So, for Mg3ZnO4 (Cmmm): which share of O replaced by S brings its electronic permittivity to 5.877, to within 0.200? We'll work it out with PBEsol, using VASP. We can only run it at 0, 50, 75 and 100 %, so those are the settings to pick from.

The first run, at 75 %, gives 5.410. The value is below the target, but one run doesn't tell us which way to move. At 50 % we get 5.195. That moved us away from the target. Next is 100 %, on the other side, giving 6.374. Neither 75 % nor 100 % gets within the tolerance of the target, even though 5.877 falls between their results and there is no setting in between. Of the two, 75 % comes closest, at 5.410. Drawing a line between them, we'd expect to reach the target near 87 %.